Which of 10 films with (001) faces has an electron affinity of 3.595 eV within 0.100 eV? To answer this, candidates were calculated one after another using r2SCAN as implemented in GPAW 26.7.0.

The following table lists, for each candidate, the band gap established in earlier calculations.

| candidate | crystal structure | film | band gap (eV) |
|---|---|---|---|
| MgO(001) | – | 8 Å, Mg at the surface | 4.27 |
| BaS(001) | rock salt | 16.1 Å | 2.43 |
| KHgS(001) | C2/m | 7.1 Å | 1.48 |
| PbSe(001) | rock salt | 15.5 Å | 0.97 |
| MgSe(001) | rock salt | 13.6 Å | 2.51 |
| SrTe(001) | – | 13 Å, Sr at the surface | 2.31 |
| KHgSe(001) | C2/m | 14.5 Å | 1.12 |
| InAs(001) | Pa-3 | 3.7 Å | 1.97 |
| CaSO4(001) | Cmcm | 10.5 Å | 6.33 |
| BiS2(001) | C2/m | 13.2 Å | 1.49 |

Previous results for films with (001) faces show a general tendency for the electron affinity to be smaller when the band gap is larger, and candidates were chosen with this in mind.

The first candidate is BiS2(001), for which the electron affinity comes out at 3.725 eV.

As the result exceeds the target, we turned to InAs(001), whose band gap is larger (1.97 eV). The calculated value is 3.572 eV.

The search thus ends with this crystal, whose value agrees with the target of 3.595 eV within the tolerance.